# Locating the biaxial strain in the (010) plane that sets the mean nearest-neighbour distance of Si3Ge3N8 (C2)

The aim was to find the biaxial strain in the (010) plane that brings the mean nearest-neighbour distance of Si3Ge3N8 (C2) to 1.7826 Å, within 0.0008 Å. The calculations used PBE in VASP. The calculations are limited to -1, 0, +1 and +2 %.

The initial run at 0 % resulted in 1.7728 Å. So far the result is too low. It is known that stretching a crystal usually moves its atoms apart. The search therefore moves to +1 %. There the value is 1.7780 Å. A linear estimate from the last two runs places the target near +1.9 %. We used the nearest available setting, +2 %, and obtained 1.7832 Å. This meets the tolerance. In total, the search required three runs.